### Locating a target change in volume per atom for CoNi2RuSi8 (R-3m) by varying the pressure

Calculations with VASP, using r2SCAN, are employed to determine the pressure at which the change in volume per atom of CoNi2RuSi8 (R-3m) equals −2.484 % to within 0.300 %. Calculations are, however, available only at 3, 6, 9 and 12 GPa, so the answer must be drawn from these settings alone.

The first run, at 12 GPa, gives −5.564 %. At the extreme setting tried first, the value came out too low. This leaves only the settings on one side of it, and of these 6 GPa is the next to be tried, yielding −3.004 %. Since the previous step fell short, the setting is advanced to 3 GPa, where the result is −1.566 %. The available settings do not permit the target to be met. The results for 3 GPa and 6 GPa, which are neighbours, lie on either side of −2.484 %, yet each misses it by more than the tolerance. 6 GPa gives the closest value, −3.004 %. A straight line between the two results crosses the target at around 4.9 GPa.